To find the biaxial strain in the (0001) plane at which ScGaIn2O6 (R3) has a volume per atom of 11.45 Å³ (within 0.02 Å³), I ran a series of LDA calculations in CP2K. Please keep in mind that only -3.6, -2.4, -1.2 and 0 % can be computed. Intermediate settings are not accessible.

At -2.4 %, the calculation gives 11.18 Å³.

At this point the result is too low. It is known that stretching a crystal usually gives it more volume, so the search moves to 0 %. This gives 11.45 Å³. That is close enough to the target of 11.45 Å³, and the search concludes after two runs.